Among 14 crystals that contain gallium, one with an effective hole mass of 0.271 mₑ, within 0.020 mₑ, is sought. Candidates are calculated one at a time with r2SCAN in GPAW 26.7.0. Earlier calculations supply the band gap of the candidates, which the table below collects.

<table>
<tr><th>candidate</th><th>band gap (eV)</th></tr>
<tr><td>Ga2HgS4 (Ama2)</td><td>1.055</td></tr>
<tr><td>ZnGaInTe4 (I-4)</td><td>1.434</td></tr>
<tr><td>Al2GaSb3 (Imm2)</td><td>1.088</td></tr>
<tr><td>GaBN2 (P3m1)</td><td>3.643</td></tr>
<tr><td>LiGaSe2 (Pna2_1)</td><td>2.710</td></tr>
<tr><td>CsGaCl3 (Fm-3m)</td><td>1.892</td></tr>
<tr><td>Ga2BP3 (P3m1)</td><td>1.083</td></tr>
<tr><td>Ga2CdS4 (Ama2)</td><td>1.407</td></tr>
<tr><td>AlGaInP3 (Cm)</td><td>1.860</td></tr>
<tr><td>GaB2P3 (P3m1)</td><td>0.317</td></tr>
<tr><td>GaInCdS4 (Ama2)</td><td>1.668</td></tr>
<tr><td>AlGa3SbAs3 (Cm)</td><td>0.851</td></tr>
<tr><td>GaBiTeS2 (Imm2)</td><td>1.188</td></tr>
<tr><td>AlGa5N6 (P31m)</td><td>2.726</td></tr>
</table>

The choice is guided by earlier results for crystals that contain gallium, in which the effective hole mass is mostly larger where the band gap is larger.

First, GaInCdS4 is calculated, giving 0.720 mₑ. Too high. Moving to a smaller band gap, the next candidate is GaB2P3 (0.317 eV), which gives 0.281 mₑ. This crystal is therefore the one sought, found after two runs.